Tuning the density of MgCd3Se4 (Amm2) through the strain along [100] under uniaxial stress

We searched for the strain along [100] under uniaxial stress that gave MgCd3Se4 (Amm2) a density of 4.813 g/cm³, within 0.005 g/cm³. The calculations used PBE in Quantum ESPRESSO 7.5. We could run the calculations at -3, -1.5, 0, +1.5 and +3 % and at no other settings.

The search began at 0 %, which gave 4.833 g/cm³. So far the result was too high. It is known that stretching a crystal usually lowers its density. That pointed to +3 % as the next setting. The run gave 4.793 g/cm³. We drew a straight line through the last two results. It hit the target near +1.5 %. We ran the closest setting, +1.5 %, and got 4.812 g/cm³. This was within the tolerance. The search stopped.